Calculations with LDA in VASP locate the pressure that brings the lattice parameter a of AlH3 (R-3c) to 4.238 Å, within 0.009 Å. The computed data cover only the settings 0, 1.5, 3, 4.5 and 6 GPa.

The search starts at 0 GPa, with 4.291 Å. The value so far is too high. Since pressure usually shortens the lattice parameters, the next run uses 3 GPa, which gives 4.183 Å. A linear estimate places the target at about 1.5 GPa. The run at the nearest setting, 1.5 GPa, yields 4.232 Å. The result matches the target of 4.238 Å within the tolerance, so the search ends after three runs.